Calculations with MACE-MPA-0 in MACE, made one candidate at a time, are used to find which of 14 crystals that contain aluminium reaches a mean nearest-neighbour distance of 1.7583 Å, within 0.0300 Å. For every candidate, the mean atomic mass is known in advance:

```
candidate,mean atomic mass (u)
AlGaAu (half-Heusler),97.9
MnAlGe (P4/nmm),51.5
Zr4AlCdC2 (P-6m2),66.0
GaAlN2 (P-4m2),31.2
AlCoNiCu (F-43m),52.0
Al3CoAg2 (P3m1),59.3
TaAlOs2 (Heusler),147.1
Al2Fe3Mo3 (R-3m),63.7
Al3Ga2As4P (Imm2),55.1
Al2SbP (Ima2),51.7
Al3Cu2Pt (Fmm2),67.2
Li2Al2SiGe3O12 (P1),25.3
AlGaTe2 (I4/mcm),88.0
Al2Cu (I4/mcm),39.2
```

Earlier results for crystals that contain aluminium show that those with a higher mean atomic mass mostly have a larger mean nearest-neighbour distance as well, which helps to guide the choice.

For TaAlOs2, the first crystal calculated, the mean nearest-neighbour distance is 2.6870 Å. Since the value is above the target, a crystal with a lower mean atomic mass comes next. Al2Cu, whose mean atomic mass is 39.2 u, yields 2.5390 Å. That is too high, so the next candidate should have a lower mean atomic mass: Li2Al2SiGe3O12, with 25.3 u. It gives 1.7647 Å. With that result, the search has found its crystal, after three runs.